# Finding the pressure at which GaAs (Pm-3n) reaches a target shortest interatomic distance

I looked for the pressure that brings the shortest interatomic distance of GaAs (Pm-3n) to 2.458 Å, within 0.002 Å, using PBEsol in the unnamed plane-wave code and trying one setting after another. The settings open to us are -1, 0, 0.3, 0.7, 1.5, 3, 5, 7.5 and 10 GPa, and no other values can be run.

My starting point was 3 GPa, and the result there was 2.427 Å. The value so far was too low, and since pressure usually brings the atoms closer together, the next setting had to lie on the side that corrects this. I chose 0.3 GPa, which gave 2.464 Å. On a straight line through the previous two points the target falls at about 0.74 GPa. Taking the nearest setting, 0.7 GPa, gave 2.458 Å. Since this lies within the tolerance, the search was complete after three runs.